### On the dependence of the band gap of Bi3SbTe6 (single layer) on biaxial strain in its plane

Calculations with HSE06@PBE, run in GPAW, are used to locate the biaxial strain in its plane at which the band gap of Bi3SbTe6 (single layer) comes to 1.171 eV, with a tolerance of 0.010 eV. The crystal structures had been relaxed beforehand with r2SCAN. Calculations are available at 0, +0.8, +1.6 and +3.2 % and at no other settings.

The first run, at 0 %, gives 1.254 eV.

Too high a value from the first run, made at the end of the available range, leaves only one direction open. The next run therefore uses +0.8 % and gives 1.175 eV.

Here the result agrees with the target of 1.171 eV to within the tolerance, and the search closes after two runs.